In this part I wanted to find out which of 12 crystals of three elements has a density of 14.3 g/cm³, within 0.4 g/cm³. I calculated the density for one candidate at a time with SOGGA in VASP 6.6.1.

Since the mean atomic mass was already available for all candidates, I collected it in this table.

```
candidate         mean atomic mass (u)
Y3AlO6 (R3)                       39.0
YTaO4 (P2/c)                      55.6
GaInSb2 (P-4m2)                  107.0
InAgSe2 (I-42d)                   95.2
W2S5O (I4/mmm)                    68.0
CaZrN2 (R-3m)                     39.8
MgCdSe2 (Cm)                      73.7
MgCdO2 (P4/nmm)                   42.2
MnAl2Re3 (Amm2)                  111.3
Rh2WMo (P4/mmm)                  121.4
ZrTa3C4 (Pmmm)                    85.3
AlIn3Se4 (Pm-3m)                  85.9
```

Since earlier results for crystals of three elements show that a higher mean atomic mass mostly means a higher density, I used the mean atomic mass to decide where to look next.

1. I started with GaInSb2, which gave 5.7 g/cm³.
2. To bring the result up, I went to Rh2WMo, which has a higher mean atomic mass (121.4 u). Its result was 14.1 g/cm³.

I found that Rh2WMo reaches 14.1 g/cm³, which meets the target, so the search ended here after two runs.